To find the thickness of a film with (110) faces at which the band gap of CsRbPtCl6 (F-43m) comes to 2.10 eV (within 0.02 eV), I did a series of PBEsol calculations with GPAW. All structures had been relaxed beforehand with PBE. The setup allows runs at 3.7, 7.4, 11 and 14.7 Å, but not at any other setting.

The first run, at 3.7 Å, gave 2.20 eV. After the first result came back too high at an end of the range, the search could only go one way. 7.4 Å was next in line and returned 2.09 eV. This lands close enough to the target of 2.10 eV, and the search ended after two runs.